The aim was to find the biaxial strain in the (0001) plane for which the volume per atom of NaInS2 (R-3m) equals 21.7 Å³ to within 0.1 Å³. To this end, PBEsol calculations were run with SIESTA 5.4.2. Calculations can be performed only at the following settings: 0, +1, +2 and +3 %.

A first calculation was made at 0 %, yielding 21.0 Å³. A value that is too low has been obtained up to this point. Since stretching a crystal usually gives it more volume, the setting +1 % is selected next, and the result is 21.3 Å³.

The last two results, joined by a straight line, place the target at about +2.3 %. At +2 %, the nearest setting available, 21.5 Å³ was obtained. According to a straight line through the last two runs, the target lies at about +3.0 %. The closest setting available, +3 %, gave 21.8 Å³. The target of 21.7 Å³ is thus met within the tolerance, and the search is ended after four runs.